This entry records a search for the pressure at which Hf3Ti4N7 (R-3m) attains a mean nearest-neighbour distance of 2.150 Å to within 0.002 Å, using SCAN in VASP 6.6.1. For this question the available runs cover 0, 4, 8 and 16 GPa only.

The first run, at 0 GPa, gives 2.169 Å.

So far the result is too high. It is known that pressure usually brings the atoms closer together, so 8 GPa is the natural next step, and it gives 2.151 Å.

The result lies within the allowed deviation from the target, so the search ends after two runs.